We want to find the biaxial strain in the (001) plane at which AlGa3Bi2As2 (Pm) has a density of 5.959 g/cm³, to within 0.020 g/cm³. The calculations use PBE in GPAW. Keep in mind that the runs are limited to -2, -1, 0, +1 and +2 %.

A first run at -2 % comes out at 6.051 g/cm³. The current value is too high. From physics, stretching a crystal usually lowers its density, so the search moves on to -1 %. The result is 5.965 g/cm³. This lands close enough to 5.959 g/cm³, and we stop.